Goal: the biaxial strain in the (0001) plane at which the density of Ti2BrN (P-6m2) reaches 5.465 g/cm³, within 0.020 g/cm³. Calculations use PBE in CP2K 2026.2. The choice is limited to -2, -1, 0, +1 and +2 %. Runs at other settings are not possible.

First setting -1 %. The value comes out as 5.758 g/cm³. Current value: too high. Since stretching a crystal usually lowers its density, the search moves toward 0 %. The run at 0 % gives 5.665 g/cm³. By a straight line through the last two results, the target lies near +2.2 %. +2 % is the closest setting available. It yields 5.479 g/cm³. The value is within the tolerance. The target was 5.465 g/cm³. Runs made: three runs.

The table below gives every run described above, in order.

| strain (%) | density (g/cm³) |
|---|---|
| -1 | 5.758 |
| 0 | 5.665 |
| 2 | 5.479 |